Candidates are 14 crystals of three elements. Want transverse speed of sound at 4.9 km/s, within 0.1 km/s. PBE in VASP, one at a time.

Mean atomic mass for all candidates, known beforehand:

| candidate | mean atomic mass (u) |
|---|---|
| Al2BiAs (P-4m2) | 84.5 |
| Al3PN2 (Imm2) | 23.3 |
| FeTeS (Pmn2_1) | 71.8 |
| Mg2PbSe3 (P-3m1) | 82.1 |
| Ca2OsH6 (Fm-3m) | 30.7 |
| KPbCl3 (cubic perovskite) | 70.5 |
| SnSiO4 (Cmmm) | 35.1 |
| RbKBr2 (P4/mmm) | 71.1 |
| FeCoNi (I4mm) | 57.8 |
| Al3GaS6 (R3) | 34.3 |
| MgZn2O3 (P3m1) | 33.8 |
| LiMg2Ag3 (P-3m1) | 63.2 |
| ZrGeO4 (Pmn2_1) | 38.0 |
| SiGeO4 (I-4m2) | 27.5 |

Earlier results on crystals of three elements: as the mean atomic mass rises, the transverse speed of sound mostly falls. A higher mean atomic mass usually means a lower transverse speed of sound. This guides which candidate to try.

1. Began with RbKBr2, which gives 1.4 km/s.
2. Too low a result points to a lower mean atomic mass, and Al3PN2, at 23.3 u, is calculated next, yielding 5.3 km/s.
3. From the last two results, a straight line points to a mean atomic mass of about 28.2 u. Ran SiGeO4 (27.5 u): 4.9 km/s.

This is the one. We stop here.